# Target maximum zone-centre phonon frequency without LO shift for AlIn2SbAs2 (P3m1): search over the pressure

For AlIn2SbAs2 (P3m1), the pressure is to be found at which the maximum zone-centre phonon frequency without LO shift comes to 327 cm⁻¹, with a tolerance of 1 cm⁻¹. The runs are done with LDA in CP2K. The runs are restricted to 0, 1, 2 and 3 GPa.

A starting run at 0 GPa yields 312 cm⁻¹. Too low a value was returned by the first run, made at an extreme setting. This left settings on a single side, of which 2 GPa was taken next. It gave 322 cm⁻¹. About 3.0 GPa is obtained as a linear estimate from the last two runs. 3 GPa is the nearest setting available, and 327 cm⁻¹ is found there. With this, the target of 327 cm⁻¹ is met within the tolerance, and the search is ended.

All runs described above are listed in the table below, in the order in which they were carried out.

```
pressure (GPa)  max. phonon at Γ, no LO shift (cm⁻¹)
0                                                312
2                                                322
3                                                327
```